At which biaxial strain in the (0001) plane does ZrSnO3 (R3m) have a mean nearest-neighbour distance of 2.068 Å, within 0.001 Å? To find out, we run r2SCAN calculations in the unnamed plane-wave code at several settings. Calculations are available only at -1, -0.5, 0, +0.5 and +1 %, so the answer has to be chosen from among these settings.

The first run, at 0 %, gives 2.061 Å. The result up to now is too low. It is known that stretching a crystal usually moves its atoms apart, so the setting should be changed in that sense, and we therefore try +0.5 %, obtaining 2.065 Å. A straight line through the last two runs reaches the target at about +0.88 %. The nearest available setting is +1 %, which gives 2.069 Å. This is within the tolerance, so the search ends here after three runs.